This section determines the strain along the line at right angles to a shortest lattice vector under uniaxial stress that gives WMoS4 (single layer) a minimum direct gap of 1.614 eV, within 0.010 eV, from PBE calculations in VASP. The available settings are limited to 0, +1.5, +3 and +4.5 %.

A first run at 0 % gives a value of 1.714 eV. Because the first run already sits at the end of the available range and its result is too high, the search continues on the one remaining side with +3 %, which yields 1.584 eV. We narrow the range between 0 % and +3 % with a run at +1.5 %, which yields 1.652 eV. Between +1.5 % and +3 %, two adjacent settings, the result passes the target of 1.614 eV, but neither run lands within the tolerance. We report +3 % as the closest, with 1.584 eV. Linear interpolation places the target at about +2.3 %.